**Selection from films that contain tin by ionisation energy**

We search 12 films that contain tin for one with an ionisation energy of 6.0 eV to within 0.1 eV, computing each candidate in turn with HSE06@PBE in GPAW. The structures used here were obtained from an earlier relaxation with PBE. Earlier calculations give the band gap of each candidate:

| candidate | crystal structure | film | band gap (eV) |
|---|---|---|---|
| SiSnC2(11-20) | R3m | 10.0 Å | 1.077 |
| GeSnO4(100) | Cmmm | 13.1 Å | 2.112 |
| GeSn2Te2Se(010) | P2_1/m | 4.3 Å | 1.262 |
| Mg2ZnSnO4(001) | – | 9 Å, Sn at the surface | 3.243 |
| BaAg2SnS4(001) | I222 | 8.3 Å | 2.301 |
| SnPbTe2(110) | P4/mmm | 13.0 Å | 1.074 |
| Zr2SiSnO8(100) | I-4m2 | 6.8 Å | 4.062 |
| GeSnSe2(11-20) | R3m | 8.2 Å | 1.349 |
| Ge2SnTe2S(010) | Cm | 4.2 Å | 1.510 |
| BaAg2SnSe4(001) | I222 | 12.9 Å | 1.411 |
| Cs2SnI6(111) | Fm-3m | 7.0 Å | 1.452 |
| Mg2Zn3SnSe3S3(10-10) | P31m | 18.1 Å | 1.931 |

Among films that contain tin, previous calculations indicate that those with a larger band gap tend to have a higher ionisation energy. The search uses this trend.

Starting with Zr2SiSnO8(100), we obtain an ionisation energy of 8.5 eV.

To lower the result, the search moves to a smaller band gap with BaAg2SnS4(001) (2.301 eV), which gives 6.0 eV.

No further candidates need to be examined, since this crystal meets the tolerance.